We want the biaxial strain in the (0001) plane at which Hf8C5 (R-3m) has a volume per atom of 15.478 Å³, within 0.040 Å³. The calculations for this are done with r2SCAN in VASP 6.6.1. The available settings are -2, -1, 0, +1 and +2 %, and runs can only be done at these values.

The calculation at +1 % comes first and gives 15.387 Å³.
So far the value is too low. Here some physics helps: stretching a crystal usually gives it more volume. Following that, we try +2 % and get 15.610 Å³.
So the search ends without a match. The target, 15.478 Å³, lies between the results of the neighbouring settings +1 % and +2 %, and neither is close enough. Of the two, +1 % comes closest with 15.387 Å³. If we join the two results with a straight line, it crosses the target at about +1.4 %.